### Finding the biaxial strain in the (0001) plane that gives In4SbAs3 (P3m1) the wanted volume per atom

This search concerns In4SbAs3 (P3m1). We want the biaxial strain in the (0001) plane at which its volume per atom is 31.53 Å³, within 0.06 Å³. All runs use SevenNet-l3i5 in SevenNet. Pick the setting from this list: -1.6, -0.8, 0, +0.8 and +1.6 %. Other values cannot be run.

The first run is at -0.8 %. It gives 30.95 Å³.
The value so far is too low. Since stretching a crystal usually gives it more volume, we move to 0 %. It gives 31.25 Å³.
From the last two runs, a straight line points to about +0.75 %. We use +0.8 %, the nearest available setting. The result is 31.54 Å³.
At +0.8 % we get 31.54 Å³. This meets the target of 31.53 Å³. It took three runs.